Target: a band gap of 1.57 eV for Mg2Zn3O5 (Imm2), within 0.01 eV. Variable: biaxial strain in the (010) plane. Method: RPBE in Quantum ESPRESSO. Geometry relaxation was done separately, with PBEsol. Runs are available only at 0, +1.2, +2.4 and +3.6 %.

First run, at 0 %: 1.61 eV. Run one sat at the edge of the available settings and came out too high. With one side left to search, +2.4 % is next. Result: 1.57 eV. The target was 1.57 eV. This result is within tolerance, and the search stops here.